The question is which of 9 crystals of space group I-4m2 that contain arsenic has a maximum zone-centre phonon frequency without LO shift of 359.67 cm⁻¹, within 2.00 cm⁻¹. To answer it, the maximum zone-centre phonon frequency without LO shift is calculated with GFN1-xTB in tblite, one candidate after the other. Already available for all candidates is the mean atomic mass, shown in the table.

| candidate | mean atomic mass (u) |
|---|---|
| In5SbAs2P2 | 90.77 |
| Al3Ga2SbAs4 | 64.18 |
| B3AsP2 | 28.22 |
| In5As2P3 | 81.69 |
| AlGa2AsP2 | 50.55 |
| Al3Ga4BiAs6 | 72.74 |
| Al3Ga2As5 | 59.50 |
| Al2GaAs3 | 58.08 |
| Ga7SbAs6 | 75.67 |

Among crystals of space group I-4m2 that contain arsenic, a higher mean atomic mass mostly goes with a lower maximum zone-centre phonon frequency without LO shift, according to earlier results. The search uses this to choose the next candidate.

First in line is Al3Ga4BiAs6, with a calculated value of 326.35 cm⁻¹.

This is too low, so a crystal with a lower mean atomic mass is tried next: Al3Ga2As5, whose mean atomic mass is 59.50 u. It gives 360.10 cm⁻¹.

This crystal is the one that was looked for, and the search ends here.